### Which of the crystals of space group Immm reaches a chosen bulk modulus

Among 11 crystals of space group Immm, we seek a bulk modulus of 257.74 GPa, allowing a deviation of 6.00 GPa. Calculations with HSE06 in the unnamed code proceed one candidate at a time.

For each candidate, the formation energy is already known from previous calculations. The table collects these values.

| candidate | formation energy (eV/atom) |
|---|---|
| VMo3 | -0.122 |
| Nb2NiSi2 | -0.827 |
| HfVSn2O8 | -2.348 |
| La2TaN3O | -1.864 |
| Y2TaAs3O | -1.425 |
| Sr2MnO3 | -2.423 |
| VPt2 | -0.643 |
| Hf3TiO8 | -3.480 |
| Y2TaP3O | -1.510 |
| Ni2Mo | 0.062 |
| VNi2 | -0.135 |

Within crystals of space group Immm, a crystal with a higher formation energy mostly also has a higher bulk modulus, according to earlier results. The choice of the next candidate rests on this.

The first candidate is Sr2MnO3, and its bulk modulus comes out as 96.65 GPa.

Since the result falls short of the target, the next candidate has a higher formation energy. We take Ni2Mo (0.062 eV/atom) and find 260.01 GPa.

This crystal matches the target 257.74 GPa and ends the search after two runs.